**Determination of the biaxial strain in the (11-20) plane that gives AlP (NiAs type) the required density**

This section describes a search for the biaxial strain in the (11-20) plane that brings the density of AlP (NiAs type) to 3.053 g/cm³, within 0.004 g/cm³. All runs use PBEsol in VASP 6.6.1. Calculations are available only at the following settings: -2.25, -1.5, -0.75 and 0 %.

Starting at -1.5 %, the value obtained is 3.081 g/cm³.

With the value too high, the relation that stretching a crystal usually lowers its density determines the side on which to continue. The run at -0.75 % returns 3.054 g/cm³. This is sufficiently close to 3.053 g/cm³, and the search concludes at this point.